Calculations with Tersoff in LAMMPS 22 Jul 2025 were used to find at which biaxial strain in the (001) plane the maximum zone-centre phonon frequency without LO shift of Si5Ge3 (Pmm2) came to 498.7 cm⁻¹, within 1.0 cm⁻¹. The available settings were limited to 0, +1, +2 and +3 %, and no runs were made at other values.

Starting at 0 %, the calculation returned 518.8 cm⁻¹.

At the outermost setting, the first run had returned a value above the target. The search continued on the one remaining side with +1 %, which gave 510.5 cm⁻¹.

From the last two runs, a linear estimate placed the target at roughly +2.4 %. The nearest setting available was +2 %, which gave 503.7 cm⁻¹.

A linear estimate from the last two runs gave about +2.7 %, and the calculation was therefore made at +3 %, the nearest setting, yielding 498.2 cm⁻¹.

This was within the tolerance, and the search ended.